At what biaxial strain in the (100) plane does the minimum direct gap of TiSiO4 (P2) come to 4.694 eV, within a tolerance of 0.010 eV? This is settled by calculations at the LAK level in VASP 6.6.1. The crystal structures had previously been relaxed with PBEsol. Calculations are, however, available only at -3, -1.5, 0, +1.5 and +3 %, so the answer must be drawn from these settings alone.

The calculation at 0 % returns 4.640 eV. As the value is below the target and the direction is not yet known, a second point is taken at +3 %, giving 4.480 eV. Drawing a straight line through the two most recent results, one expects the target at roughly -1.0 %. At -1.5 %, the nearest available setting, the value is 4.693 eV. This falls within the tolerance, and the search concludes after three runs.

The table that follows sets out all of these runs in the sequence in which they were performed.

```
strain (%)  minimum direct gap (eV)
0                             4.640
3                             4.480
-1.5                          4.693
```